Calculations with r2SCAN, performed in the unnamed code, were used to establish at which pressure the volume per atom of GaSb (zinc blende) came to 30.2 Å³ within a tolerance of 0.5 Å³. The calculations were restricted to -2, 0, 0.7, 10 and 60 GPa, and no other settings were available.

The first run, at 0 GPa, gave 28.8 Å³.

The current value was too low, and because pressure lowers the volume per atom, the search turned to the side this implied. At -2 GPa the result was 30.1 Å³.

This value satisfied the tolerance set for the target, and the search finished after two runs in total.